Target: a volume per atom of 9.5 Å³, within 0.2 Å³, among 9 crystals that contain titanium. Method: PBEsol in VASP 6.6.1, one candidate per run. The mean atomic mass of each candidate is already known and is listed below.

```
candidate   structure  mean atomic mass (u)
Sc2TiInO6          R3                 34.86
Ti2W2Si3Ge         Pm                 77.54
MgTiB4           Pmmm                 19.24
TiNbCr2C2        P4mm                 44.80
Ti6GaSiB          P-6                 43.98
Ti2CdSi          Pmmm                 59.06
Ti3GaN4         Pm-3m                 33.67
TiSn3O8         I-42m                 44.33
TiW3             C2/m                149.85
```

A guide for the search comes from earlier results for crystals that contain titanium. Within this group, a higher mean atomic mass mostly goes with a larger volume per atom.

Ti6GaSiB is calculated first, and its volume per atom is 14.6 Å³. Because the last result exceeds the target, MgTiB4 is taken next for its lower mean atomic mass of 19.24 u. Its result is 8.8 Å³. A linear estimate from the last two results places the target near a mean atomic mass of 22.23 u. The closest remaining candidate is Ti3GaN4, with 33.67 u, which yields 9.5 Å³. With this the search is complete. This crystal meets the target of 9.5 Å³ within the tolerance.